Sought here is the number of layers at which In2SeS (R3m) attains a minimum direct gap of 1.257 eV, within 0.050 eV, as calculated with r2SCAN+D4 in the unnamed code. Only the following settings are available for the runs: 1, 2, 3 and 4 layers.

At 3 layers, the first run gives 1.406 eV. One run leaves the direction open, and the value is too high. The second run, at 1 layer, gives 2.191 eV. At 4 layers, on the opposite side, the result is 1.285 eV. After three runs, the setting 4 layers gives 1.285 eV, which meets the target.